The search covers 15 films with (11-20) faces, looking for an electron affinity of 1.02 eV within 0.20 eV, and each candidate is calculated individually with r2SCAN in the unnamed plane-wave code. The candidates and their band gaps, as obtained in earlier calculations, are as follows:

| candidate | crystal structure | film | band gap (eV) |
|---|---|---|---|
| HgZnTe2(11-20) | R3m | 6.7 Å | 1.4 |
| BP(11-20) | wurtzite | 4.7 Å | 0.4 |
| InN(11-20) | wurtzite | 7.2 Å | 0.7 |
| CsCd4P3(11-20) | R-3m | 8.7 Å | 0.9 |
| LiSbO3(11-20) | R-3 | 5.2 Å | 2.6 |
| Sr3Ca2PbCl12(11-20) | – | 8 Å, Ca at the surface | 4.5 |
| K2PtC2(11-20) | P-3m1 | 10.2 Å | 0.8 |
| MgZnSe2(11-20) | R3m | 4.1 Å | 3.3 |
| KSrCO3F(11-20) | P-6m2 | 13.1 Å | 4.3 |
| GaInSbAs(11-20) | R3m | 6.5 Å | 0.4 |
| CsKY2F8(11-20) | – | 8 Å, Cs at the surface | 7.2 |
| Be3CdSeS3(11-20) | R3m | 7.2 Å | 2.7 |
| GaIn2P3(11-20) | P3m1 | 4.1 Å | 2.2 |
| Cd2PCl(11-20) | R3m | 8.6 Å | 1.3 |
| CdGeAsP(11-20) | R3m | 4.1 Å | 1.3 |

The choice of candidates is guided by earlier results for films with (11-20) faces, in which a larger band gap has mostly gone together with a smaller electron affinity.

The first candidate is Be3CdSeS3(11-20), and its electron affinity comes out at 3.21 eV. Being too high, this calls for a candidate with a band gap that is larger. Sr3Ca2PbCl12(11-20), at 4.5 eV, gives 1.86 eV. As the result lies above the target, the search continues with CsKY2F8(11-20), where the band gap is larger at 7.2 eV, and obtains 0.56 eV. Going by the results so far and the rule that guided the search, the crystal we want should have a band gap somewhere between 4.5 eV and 7.2 eV, but none of the candidates still untried falls in that range. The closest result came from CsKY2F8(11-20), at 0.56 eV, so this is where the search ends after three runs.